The question is which thickness of a hydrogen-capped film with (111) faces gives Si (diamond) an electron affinity of 3.255 eV, within 0.020 eV. Runs at several settings with HSE06 in VASP 6.6.1 answer it. Structural relaxation was done beforehand, with PBEsol. For reference, the available settings are 6.3, 9.4, 12.6 and 15.7 Å, and no others.

At 12.6 Å, the first calculation yields 3.564 eV. That lies too high. To see how the value responds, a second run follows at 9.4 Å, giving 3.467 eV.

The value moved toward the target but did not reach it. Going further, to 6.3 Å, gives 3.248 eV. The result meets the target within the tolerance, which ends the search after three runs.